Calculations with PET-OMAD-S, performed in UPET 0.3.1, are used to locate the pressure at which YAl7N8 (P4/mmm) has a density of 4.35 g/cm³, within 0.01 g/cm³. Within this study, a crystal can be computed at 0, 1.5, 3 and 4.5 GPa only.

The first run, at 1.5 GPa, gives 4.38 g/cm³.

It is well established that pressure raises the density. As the current result was too high, the setting 0 GPa was the sensible next choice, and it returned 4.35 g/cm³. That is close enough to the target of 4.35 g/cm³, so the search stops after two runs.